Determining the biaxial strain in the (0001) plane that yields a target minimum optical phonon frequency in Mg2ZnCdO4 (P3m1)

The question considered here is which biaxial strain in the (0001) plane brings the minimum optical phonon frequency of Mg2ZnCdO4 (P3m1) to 51.5 cm⁻¹, to within 0.4 cm⁻¹. It is answered by calculations in the unnamed code with PBEsol. Runs were possible at -1.2, 0, +1.2 and +2.4 % only, and the discussion below is confined to these settings.

The first calculation, at 0 %, gives 49.1 cm⁻¹. The value lies below the target. To establish the direction of the dependence, the calculation is repeated at -1.2 %, where the result is 46.6 cm⁻¹. Linear estimation from the two latest runs suggests a setting of about +1.2 %. The nearest available choice, +1.2 %, is calculated next and yields 51.7 cm⁻¹. The result agrees with the target of 51.5 cm⁻¹ to within the tolerance, so no further runs are required.